Target: a density of 12.265 g/cm³ for Ta3AlC2 (P6_3/mmc), within 0.004 g/cm³. Parameter: strain along [0001] under uniaxial stress. Method: SevenNet-l3i5 in SevenNet. Settings other than -2.25, -1.5, -0.75 and 0 % cannot be run.

A first calculation at 0 % yields 12.236 g/cm³. Stretching a crystal usually lowers its density, and the value so far is too low. The next run accordingly uses −1.5 % and yields 12.293 g/cm³. A straight line through the last two runs reaches the target at about −0.76 %. The nearest available setting is −0.75 %, which gives 12.264 g/cm³. This is within the tolerance, and the search ends.